Task: find the pressure at which Cu3AsSe4 (I-42m) has a lattice parameter c of 10.7218 Å (tolerance 0.0100 Å). Calculations are run with LDA in GPAW. Only the settings 0, 1.5, 3 and 6 GPa are available for calculation.

Run 1, at 0 GPa: 10.8623 Å.

The value so far is too high. Since pressure usually shortens the lattice parameters, the next setting was taken on the side this indicates: 3 GPa, which gave 10.7270 Å. The value is within the tolerance, and the search was stopped here, after two runs.